## Search among crystals of space group P-3m1 for a wanted volume per atom

Among 13 crystals of space group P-3m1, we looked for a crystal with a volume per atom of 30.6 Å³, within 0.8 Å³. Each candidate was calculated separately with PET-OMat-S in UPET 0.3.1. The following table lists the mean atomic mass, already known for each candidate.

| candidate | mean atomic mass (u) |
|---|---|
| TiAl2Pt3 | 114.5 |
| FePd | 81.1 |
| YbAl2Sb2 | 94.1 |
| Sr2MgS3 | 49.3 |
| AlMoN2 | 37.7 |
| Zr3HfN4 | 63.5 |
| AlIn2As3 | 80.2 |
| Si5Ge | 35.5 |
| Na2ZnGeO4 | 31.0 |
| Mn3Ga2InNi6 | 64.3 |
| FeNi5 | 58.2 |
| Hg3Bi2 | 203.9 |
| Cs2BaHfS4 | 88.7 |

Earlier results for crystals of space group P-3m1 showed that those with a higher mean atomic mass mostly had a larger volume per atom, and this guided the choice of candidates. The calculation for the first candidate, AlIn2As3, gave 22.0 Å³. The value fell short of the target, so the search turned to a crystal with a higher mean atomic mass, YbAl2Sb2 at 94.1 u. The result was 25.4 Å³. A linear estimate based on the last two results gave a mean atomic mass of about 115.4 u. TiAl2Pt3, with 114.5 u, came nearest of the candidates left and gave 15.3 Å³. TiAl2Pt3 did not follow the rule of thumb, and its result ended further from the target. The mean atomic mass therefore did not fully decide the outcome, and we carried on. Because the last result was too low, Hg3Bi2, with a higher mean atomic mass of 203.9 u, was calculated next and gave 30.2 Å³. This was the crystal we had been looking for, and the search ended there.